## Finding the biaxial strain in the (001) plane that gives AlCuTe2 (I-42d) the wanted density

The target is a density of 5.119 g/cm³ for AlCuTe2 (I-42d), within 0.010 g/cm³, and the setting to be found is the biaxial strain in the (001) plane. All runs use r2SCAN in VASP. The available settings are limited to -3, -1.5, 0, +1.5 and +3 %, and no runs are possible between or beyond them.

We start at 0 %, which gives 5.242 g/cm³.
With the result too high, the choice of the next setting follows from the fact that stretching a crystal usually lowers its density. Running +3 % gives 5.116 g/cm³.
With 5.116 g/cm³ at +3 %, the target of 5.119 g/cm³ is met after two runs.